Using PBEsol in Quantum ESPRESSO, we look for the pressure at which the Poisson's ratio of BN (zinc blende) equals 0.136 to within 0.001. Only the settings 0, 5, 10 and 20 GPa can be computed, and the search is restricted to these values.

We start at 0 GPa and obtain 0.123.

Because the first run already sat at the end of the range and came out too low, every remaining setting lies on one side of it. We therefore continued with 10 GPa and obtained 0.136.

With 0.136 at 10 GPa, the target is met after two runs.